The question is at which share of Te replaced by Se the lattice parameter b of InSbTe3 (single layer) equals 7.3528 Å, to within 0.0200 Å. It is answered by PET-OMat-S+D3(BJ) calculations carried out in UPET. Runs are available only at the following settings: 0, 16.7, 66.7, 83.3 and 100 %.

Run 1, at 66.7 %: 7.0631 Å.
Since the value falls short of the target and a single point gives no slope, a run at 83.3 % follows. Result: 7.0418 Å.
The value moved away from the target, so the setting is changed to the other side, 16.7 %. Result: 7.2848 Å.
The last step went in the right direction but not far enough. The next run is at 0 %, further on, and gives 7.3496 Å.
This meets the target within the tolerance, which concludes the search.